VWSi4 (Cmmm): strain along [100] under uniaxial stress needed for a given transverse strain

For VWSi4 (Cmmm), the question is which strain along [100] under uniaxial stress gives a transverse strain of -0.07 % within 0.01 %. Each run is a PBEsol calculation in VASP. The answer is limited to the computed settings, which are -1, -0.5, +0.5 and +1 %.

The first run, at +1 %, gives -0.12 %. So far the value is too low. It is known that a crystal that is stretched in one direction usually shrinks across it. Accordingly +0.5 % is tried next and yields -0.06 %. With this run the target of -0.07 % is reached within the tolerance, after two runs in all.